This section shows how the biaxial strain in the (0001) plane needed for a mean nearest-neighbour distance of 2.7782 Å in NaAgBrCl (R3m) can be found by calculation. We accept a deviation of 0.0010 Å and use PBEsol in VASP 6.6.1. The available settings are limited to -1.5, -0.75, 0, +0.75 and +1.5 %, and the answer must be sought among these.

The first run, at 0 %, gives 2.7896 Å. The value so far is too high. We know that stretching a crystal usually moves its atoms apart, so the next setting to try is -0.75 %. It gives 2.7840 Å. If we draw a straight line through the last two runs, it meets the target at roughly -1.53 %. We therefore take the nearest available setting, -1.5 %, and obtain 2.7786 Å. With 2.7786 Å at -1.5 %, the target has been met. We needed three runs altogether.